The goal is a band gap of 0.37 eV for BaSe (rock salt), within 0.07 eV. We look for the share of Ba replaced by Pb that gives it. The runs use LDA in Quantum ESPRESSO. There are runs at 0, 25, 50 and 75 %. Those are the only settings we can use.

We start at 0 %. The result is 1.71 eV.

With the extreme setting yielding an excessive value in the first run, the remaining candidates all lie on a single side. The subsequent calculation at 50 % returns 0.91 eV.

Draw a straight line through the last two runs. It hits the target at about 84 %. The nearest setting we can use is 75 %, and it gives 0.35 eV.

That result falls inside the tolerance. The search ends here, with three runs in total.